## Screening of sheets that contain selenium for a chosen energy above the bulk

Here the question is which of 12 sheets that contain selenium reaches an energy above the bulk of 0.474 J/m² within 0.006 J/m², answered by calculating one candidate at a time with rVV10 in the unnamed code.

The layer spacing of each candidate, known from earlier calculations, is listed in the following table.

| candidate | form | layer spacing (Å) |
|---|---|---|
| TaNbPdSe6 | 2 layers | 6.280 |
| ZrHfTe2Se2 | 2 layers | 6.585 |
| W2Mo3Se7S3 | 2 layers | 6.497 |
| TiSnSe4 | 2 layers | 6.183 |
| TiSe2 | 3 layers | 6.282 |
| WSe2 | 5 layers | 6.617 |
| MnPSe3 | 2 layers | 6.759 |
| Al2Ge2Se5 | 2 layers | 15.987 |
| CdSnSeS | 3 layers | 7.922 |
| GeSnSeS | 2 layers | 5.508 |
| GaInSe2 | 2 layers | 8.215 |
| BiSe2 | 3 layers | 4.850 |

In earlier results for sheets that contain selenium, a larger layer spacing usually came with a lower energy above the bulk. Candidates were selected with this in mind.

Calculation starts with CdSnSeS, which gives 0.403 J/m². Below target. Next is BiSe2, chosen for its smaller layer spacing (4.850 Å), with the result 0.578 J/m². A linear estimate from the last two results places the target near a layer spacing of 6.676 Å, so WSe2, at 6.617 Å the closest among those left, is calculated next. It yields 0.478 J/m². This matches 0.474 J/m² within the tolerance, and the search ends with this crystal.